Aim: find the thickness of a film with (110) faces at which MgCdSe2 (I-42d) has a minimum direct gap of 4.05 eV, within 0.03 eV. The runs use PBE0@PBE in GPAW. The geometries used here come from an earlier relaxation with PBEsol. Worth bearing in mind that runs are limited to 4.2, 6.4, 8.5 and 10.6 Å.

First run at 8.5 Å: 3.62 eV. That is too low, and one run does not show which way to go, so a second run is made at 10.6 Å. It gives 3.52 eV. Moving that way took us away from the target. At 6.4 Å, on the other side, the result is 3.65 eV. That step helped but fell short, and the next run goes on to 4.2 Å. Result: 4.03 eV. This meets the target of 4.05 eV to within the tolerance, and the search ends.